Determination of the pressure that yields a prescribed volume per atom in BaHgF4 (R-3m)

For BaHgF4 (R-3m), the pressure giving a volume per atom of 16.89 Å³ within 0.08 Å³ is searched for, using PET-OMat-S as implemented in UPET. The settings considered here are restricted to 0, 2, 4 and 8 GPa.

The first run, at 2 GPa, yields 17.30 Å³. It is known that pressure lowers the volume per atom. With the current value too high, the calculation was therefore repeated at 4 GPa, which yielded 16.87 Å³. The target is thus reached within the tolerance, and the search was completed after two runs.